Among 12 arsenic-doped crystals that contain phosphorus, a crystal with a gap between filled and empty levels of 1.15 eV is sought, within a tolerance of 0.20 eV. Each candidate is calculated in turn, with r2SCAN in VASP 6.6.1. The table below lists the distance to the site's neighbours of the candidates, taken from previous calculations.

| candidate | crystal structure | defect | mean distance to neighbours (Å) |
|---|---|---|---|
| GaAlP2 | R3m | As-doped, cell of 28 atoms | 2.417 |
| PtP2 | Pa-3 | As-doped, cell of 48 atoms | 2.410 |
| ZnGaPS | R3m | As-doped, cell of 28 atoms | 2.386 |
| LiPF6 | R-3 | As-doped, cell of 32 atoms | 1.739 |
| Au2P3 | C2/m | As-doped, cell of 30 atoms | 2.355 |
| InP | zinc blende | As-doped, cell of 32 atoms | 2.549 |
| HfPN3 | Amm2 | As-doped, cell of 30 atoms | 1.814 |
| In4SbP3 | P-43m | As-doped, cell of 32 atoms | 2.659 |
| Cs3P2Cl9 | P-3m1 | As-doped, cell of 28 atoms | 2.386 |
| LiMgP | half-Heusler | As-doped, cell of 48 atoms | 2.626 |
| ScPO4 | I4_1/amd | As-doped, cell of 36 atoms | 1.679 |
| KPTeH2O3 | Cm | As-doped, cell of 32 atoms | 1.737 |

Previous results for arsenic-doped crystals that contain phosphorus point to an opposing tendency, namely that a larger distance to the site's neighbours mostly accompanies a smaller gap between filled and empty levels. This informs the choice.

1. The first calculation, for As-doped In4SbP3, yielded 0.30 eV.
2. The value lies below the target. The next calculation was for As-doped InP, which has a smaller distance to the site's neighbours (2.549 Å), and the result was 0.72 eV.
3. A linear estimate from the last two results placed the target at a distance to the site's neighbours of about 2.436 Å. The nearest candidate left was As-doped GaAlP2 (2.417 Å), which gave 0.94 eV.
4. Drawing a straight line through the previous two results pointed to a distance to the site's neighbours of about 2.291 Å. Among those left, As-doped Au2P3 (2.355 Å) was closest. Its result was 0.00 eV.
5. The rule of thumb did not hold for As-doped Au2P3, whose result lies further from the target. The distance to the site's neighbours alone is not decisive, so the search proceeds. As the value is too low, the search moved to a smaller distance to the site's neighbours, choosing As-doped HfPN3 (1.814 Å). The calculation gave 1.13 eV.

This identifies the crystal in question, and no further candidates were examined.